For InBr (Cmcm), the strain along [100] under uniaxial stress is changed until the mean nearest-neighbour distance is 3.030 Å, within 0.001 Å. All runs are done with rev-vdW-DF2 in VASP. Only the values -2, -1, 0, +1 and +2 % can be sampled in the calculations.

At 0 %, the first run gives 3.034 Å.

The result is above the target. A single run cannot show the direction, so the next run is at -1 %. It gives 3.037 Å.

The last two runs, joined by a straight line, point to about +1.3 %. At +1 %, the nearest available setting, the result is 3.030 Å.

This result lies close enough to the target of 3.030 Å. The search stops after three runs.